The maximum zone-centre phonon frequency without LO shift of crystals of space group R3m and the choice of one crystal to match a target

Using PET-OMat-S in UPET, we calculated the maximum zone-centre phonon frequency without LO shift of one candidate at a time, looking among 10 crystals of space group R3m for a value of 379.14 cm⁻¹ within 10.00 cm⁻¹. The table below lists the bulk modulus of each candidate, taken from earlier calculations.

| candidate | bulk modulus (GPa) |
|---|---|
| ScAl2In2N5 | 144.4 |
| Mg5TeSeS3 | 46.6 |
| Ga4Sb2PN | 56.2 |
| Ti2NbMoC4 | 279.9 |
| Ga3InBSb5 | 47.3 |
| Ge7Sn3 | 46.8 |
| Mg2Zn2CdS5 | 58.4 |
| TiTaNb2Ni8 | 196.4 |
| Al3In4As4P3 | 60.3 |
| AlIn6As2N5 | 87.9 |

Among crystals of space group R3m, earlier results showed that the maximum zone-centre phonon frequency without LO shift was mostly higher where the bulk modulus was higher. The search followed this trend.

1. We began with ScAl2In2N5 and obtained 769.76 cm⁻¹.
2. Since the last result was too high, a candidate with a lower bulk modulus was taken. For Mg5TeSeS3 (46.6 GPa), 378.89 cm⁻¹ was obtained.

The result was within the tolerance of the target, which identified this crystal as the one sought.